How the maximum zone-centre phonon frequency without LO shift of GeSn (zinc blende) depends on pressure: status of the search

This part concerns GeSn (zinc blende). Using GFN1-xTB calculations in tblite, I search for the pressure at which its maximum zone-centre phonon frequency without LO shift is 240.2 cm⁻¹, give or take 1.0 cm⁻¹. I can only run calculations at the following settings: 0, 1, 2 and 4 GPa.

At 0 GPa I get 228.8 cm⁻¹.

First run: extreme setting, value too low. Remaining settings lie on one side. Run at 2 GPa gives 240.2 cm⁻¹.

That is close enough to the target of 240.2 cm⁻¹, and the search ends here.